Which biaxial strain in the (0001) plane gives Sr2SiCO6 (R32) a minimum direct gap of 3.412 eV, within 0.010 eV? Calculations with PBE in VASP will tell us. Here the choice is fixed in advance: a run is possible at 0, +1, +2 and +3 % and at no other setting.

Our first run is at 0 %, and it returns 3.444 eV. Look at where we started: an end of the range, and the value was already too high. Only one direction is left, so we go to +2 %, which gives 3.329 eV. Drawing a straight line through these two points, the target falls at roughly +0.6 %. We go to +1 %, the closest setting we can use, and get 3.391 eV. Between 0 % and +1 % the result crosses 3.412 eV, but those are neighbouring settings and neither lands within the tolerance. We stop here. The best we have is +1 %, giving 3.391 eV, and a linear estimate puts the crossing at about +0.6 %.

Now lining up the runs in the order they were made gives the following table.

```
strain (%)	minimum direct gap (eV)
0	3.444
2	3.329
1	3.391
```